Here, PBEsol calculations in VASP 6.6.1 locate the pressure that gives SiGe (zinc blende) a change in volume per atom of -6.2 % to within 0.2 %. Only the settings 1.5, 3, 4.5 and 6 GPa are available for this search.

The search begins at 3 GPa, which yields -3.4 %.
This is above the target. One run does not show which way to move, so a second run follows at 6 GPa. It gives -6.2 %.
The value falls within the tolerance of the target, which ends the search.